The task: find among 11 crystals that contain gallium one whose minimum direct gap is 0.543 eV, within 0.090 eV. I worked through the candidates one at a time with PBEsol+D3 in GPAW.

Before choosing, it helps to look at the volume per atom of the candidates, which earlier calculations have already supplied. The table below gathers them.

| candidate | structure | volume per atom (Å³) |
|---|---|---|
| Ga2AsP | C2/m | 21.560 |
| AlGa3Sb4 | P3m1 | 28.254 |
| LaGaO3 | cubic perovskite | 11.706 |
| GaIn5Se5S | P3m1 | 26.608 |
| Ga4Se3S | P3m1 | 23.117 |
| GaN | zinc blende | 11.703 |
| AlGa2N3 | Cm | 11.273 |
| GaAs | zinc blende | 22.635 |
| GaIn2P3 | I-4m2 | 23.248 |
| GaO | I4/mmm | 13.844 |
| GaP | zinc blende | 20.310 |

For crystals that contain gallium, earlier results show a clear tendency: a larger volume per atom mostly comes with a smaller minimum direct gap. I let this guide the choice.

I began with GaP and got 1.794 eV. That is too high, so next comes a crystal with a larger volume per atom: AlGa3Sb4, with 28.254 Å³. It gives 0.192 eV. By a straight line through the last two points, the target should lie at a volume per atom near 26.513 Å³. I chose GaIn5Se5S (26.608 Å³) and got 0.283 eV. A straight line through the last two results puts the target at a volume per atom of about 21.905 Å³. Of the remaining candidates, Ga2AsP comes nearest (21.560 Å³), and it gives 0.626 eV. That meets the target of 0.543 eV, so this crystal is the one.